Finding a target minimum direct gap among crystals that contain nitrogen

We looked for a crystal among 12 crystals that contain nitrogen whose minimum direct gap is 3.114 eV, within 0.100 eV, calculating one candidate at a time using GLLB-SC in GPAW. Be aware that the structures were not relaxed with the same method. The relaxation was done earlier with r2SCAN.

The mean atomic mass of every candidate is already known and is listed below.

| candidate | mean atomic mass (u) |
|---|---|
| Ge3Sn3N8 (R-3m) | 49.0 |
| BaGe6N8 (Imm2) | 45.7 |
| Si3Ge3N8 (P-6) | 29.6 |
| InAlN2 (Pmn2_1) | 42.5 |
| Ge2SnN4 (R3m) | 45.7 |
| ZnGe2SnN4 (Cm) | 48.2 |
| Si3N4 (P6_3/m) | 20.0 |
| GaN (zinc blende) | 41.9 |
| Ca2HgC3N6 (C2/m) | 33.4 |
| Ti2CN4 (P-3m1) | 23.4 |
| Al2GaInN4 (Pm) | 36.8 |
| Sc2InN3 (I4/mmm) | 41.1 |

Earlier results for crystals that contain nitrogen show that those with a higher mean atomic mass mostly have a smaller minimum direct gap. This guides the choice of the next candidate.

The search begins with GaN, which gives 2.999 eV.

Too low, so we looked for a lower mean atomic mass. The choice is Sc2InN3, whose mean atomic mass is 41.1 u, and the result is 2.064 eV.

The result for Sc2InN3 moved away from the target, against the rule of thumb, so the mean atomic mass is not all that matters. The search continues. Since the value is too low, the next candidate should have a lower mean atomic mass. That is Al2GaInN4, at 36.8 u, and it yields 3.094 eV.

The search is finished: this is the crystal that was sought, found after three runs.